This search looked among 11 crystals of two elements for one with a Debye temperature of 698.4 K, within 20.0 K. Candidates were calculated one after another using revPBE in the unnamed plane-wave code.

Known values of mean atomic mass for the candidates are listed below.

```
candidate,mean atomic mass (u)
HfIr3 (Cu3Au type),188.8
ZrN (rock salt),52.6
TaN (rock salt),97.5
InN (rock salt),64.4
TaIr3 (Cu3Au type),189.4
CrN (rock salt),33.0
TiN (rock salt),30.9
ScIr3 (Cu3Au type),155.4
FeIr3 (Cu3Au type),158.1
VN (rock salt),32.5
ZrIr3 (Cu3Au type),167.0
```

For crystals of two elements, earlier results indicated that the Debye temperature is mostly lower where the mean atomic mass is higher. This was used to pick candidates. The search began with TaIr3, whose Debye temperature came out as 419.9 K. The value fell short of the target, so the search moved to a lower mean atomic mass, taking TaN (97.5 u). It gave 399.1 K. Contrary to the rule of thumb, TaN took the value further from the target. The mean atomic mass alone did not decide the outcome, and the search went on. Being too low, this pointed to a crystal with a lower mean atomic mass. The choice was TiN, with 30.9 u, and it gave 906.8 K. A straight line through the last two results put the target at a mean atomic mass of about 58.2 u. Of the crystals left, ZrN came nearest (52.6 u), and it gave 645.5 K. A linear estimate from the last two results placed the target near a mean atomic mass of 48.2 u. The closest remaining candidate was CrN, at 33.0 u, which gave 687.6 K. With this, the crystal matching 698.4 K had been found, after five runs.